This section looks for the biaxial strain in the plane normal to [001] at which the pressure of TiN (rock salt) comes to 21.7 GPa (to within 3.0 GPa). The calculations use r2SCAN in the unnamed code. The choice of settings is limited to -4.88, -2.49, -0.85, +2.3 and +2.38 %, and no further values can be calculated.

The first run, at −4.88 %, gives 30.9 GPa. As things stand the result is too high. We know that stretching a crystal lowers the pressure in it, and this points towards −0.85 %. That setting gives 4.1 GPa. A straight line through the last two runs reaches the target at about −3.497 %. The nearest available setting is −2.49 %, which gives 13.5 GPa. The target of 21.7 GPa lies between the results for −4.88 % and −2.49 %, which are neighbouring settings, yet neither result falls within the tolerance. The closer of the two is −2.49 %, with 13.5 GPa. A straight line between the two results reaches the target at about −3.616 %.